For AuCl3 (P2_1/c), the task is to find the biaxial strain in the (001) plane at which the reflectance at 589 nm comes to 27.18 %, give or take 0.10 %. The runs were done with rev-vdW-DF2 in VASP. Keep in mind that we can only run the calculations at 0, +0.75, +1.5 and +2.25 %, so the answer has to be one of those settings.

A first run at 0 % gives 28.36 %. Starting at an extreme setting has a useful consequence here: the value was too high, so every remaining candidate lies on the same side. The next run used +1.5 % and returned 26.89 %. The results at 0 % and +1.5 % bracket the target. A run at +0.75 %, between them, gives 27.60 %. Neither +0.75 % nor +1.5 % gives a value within the tolerance, although the target of 27.18 % lies between their results and they are adjacent settings. The closest is +1.5 %, with 26.89 %. A linear estimate places the target at about +1.19 %.